Choosing the biaxial strain in the (0001) plane for a set volume per atom in SiC (R3m)

This search looks for the biaxial strain in the (0001) plane that gives SiC (R3m) a volume per atom of 10.40 Å³ ± 0.03 Å³. The runs are made with Tersoff in LAMMPS. Runs are possible only at 0, +1.2, +2.4 and +3.6 %.

A first calculation at +2.4 % yields 10.19 Å³. So far the value is too low. It is known that stretching a crystal usually gives it more volume. This points to +3.6 % as the next setting. The result is 10.39 Å³. This is within the tolerance. The search ends.